### Target ionisation energy in films with (010) faces

The task is to identify which of 10 films with (010) faces has an ionisation energy within 0.060 eV of 5.562 eV, calculating the ionisation energy with vdW-DF-cx in SIESTA 5.4.2 for one candidate at a time. The structures had been relaxed with PBEsol before these calculations. Earlier calculations give the band gap of each candidate, listed below.

| candidate | crystal structure | film | band gap (eV) |
|---|---|---|---|
| Sc2AlN3(010) | C2/c | 9.3 Å | 0.77 |
| MgZn3O4(010) | Cm | 4.9 Å | 2.09 |
| Ga3AsPN(010) | Cm | 3.7 Å | 2.06 |
| In2Ag3BiO6(010) | C2/m | 5.1 Å | 1.16 |
| NbNO(010) | P2_1/c | 10.0 Å | 0.93 |
| Sc2S3(010) | C2/m | 16.4 Å | 1.04 |
| Zn3Hg2SeS4(010) | Imm2 | 7.9 Å | 1.22 |
| ZrS2(010) | P2_1/c | 6.3 Å | 0.85 |
| Ga4SbAs3(010) | Cm | 4.1 Å | 1.66 |
| GaIn3As4(010) | Cm | 10.6 Å | 0.84 |

Within films with (010) faces, earlier results link a larger band gap to a higher ionisation energy in most cases. Candidates are chosen with this in mind. For Ga4SbAs3(010), the first candidate, the ionisation energy comes out at 5.265 eV. The result falls short of the target. Moving to a larger band gap, we take Ga3AsPN(010) (2.06 eV), which gives 5.526 eV. This value matches the target of 5.562 eV within the tolerance, so the search ends with this crystal.